The objective was a lattice parameter c of 4.1596 Å (tolerance 0.0010 Å) for Al2NiCu (Cm), adjusted through the share of Cu replaced by Fe. Runs were done in the unnamed code with PBE. The available runs covered 0, 11.11, 16.67 and 25 %, and nothing in between or beyond.

The search started at 25 %, which gave 4.1498 Å. Since the first run was already at the limit of the range and gave too low a value, the remaining settings all lay in one direction. 16.67 % was selected next. Result: 4.1522 Å.

The change was in the right direction but too small. A run further on, at 0 %, gave 4.1778 Å. A linear estimate from the last two results put the target at about 11.9 %. The run was made at 11.11 %, the closest setting, and gave 4.1598 Å. This satisfied the target value, 4.1596 Å, within the tolerance. The search was stopped after four runs.

The runs described above are listed below in the order in which they were carried out.

```
share replaced (%)	c (Å)
25	4.1498
16.67	4.1522
0	4.1778
11.11	4.1598
```